At which pressure does the lattice parameter a of FeSi (P2_13) reach 4.373 Å, within 0.005 Å? PBE calculations in VASP are used to find out. No settings other than 0, 4, 8, 12 and 16 GPa can be run.

Starting from 0 GPa gives 4.448 Å. Because pressure usually shortens the lattice parameters, a value that is too high points to 8 GPa as the next setting. That run gives 4.398 Å. A straight line through the last two results puts the target near 12.0 GPa. We run the nearest available setting, 12 GPa, and get 4.376 Å. With the result this close to 4.373 Å, within the tolerance, no further runs are needed. The search took three runs.